**Finding the biaxial strain in the (001) plane at which SrF2 (fluorite) reaches a target density**

This section seeks the biaxial strain in the (001) plane that brings the density of SrF2 (fluorite) to 4.348 g/cm³, within 0.010 g/cm³. The calculations are done with PBEsol in VASP. Within this work, runs are possible at -3.6, -2.4, -1.2 and 0 % and at no other settings.

A first run is made at -3.6 % and gives 4.548 g/cm³. It is known that stretching a crystal usually lowers its density. With the present value too high, the next run therefore uses -1.2 %, which yields 4.415 g/cm³. According to a linear estimate from the last two runs, the target lies near 0.0 %. The closest available setting, 0 %, gives 4.349 g/cm³. With this value inside the tolerance, the search is complete after three runs.

For reference, every run discussed in this section is collected in the following table in chronological order.

```
strain (%)  density (g/cm³)
-3.6                  4.548
-1.2                  4.415
0                     4.349
```